Using GFN1-xTB in tblite 0.8.0, runs on Al6AsP5 (P3m1) are made at several values of pressure until the volume per atom comes to 20.645 Å³, within 0.040 Å³. It should be recorded that runs were possible at 0, 1, 2 and 3 GPa and at no other settings.

Starting at 0 GPa, the calculation yielded 21.454 Å³. The present result is too high, and because pressure lowers the volume per atom, the appropriate side of the range is clear. The next run, at 2 GPa, returned 20.887 Å³. A linear estimate from the last two results places the target near 2.9 GPa. The run at 3 GPa, the closest setting available, gave 20.633 Å³. The result agrees with the target of 20.645 Å³ within the tolerance, so no further runs are needed. The search took three runs.

The table below records each of these runs in the sequence in which it was performed.

\begin{tabular}{lr}
\hline
pressure (GPa) & volume per atom (Å³) \\
\hline
0 & 21.454 \\
2 & 20.887 \\
3 & 20.633 \\
\hline
\end{tabular}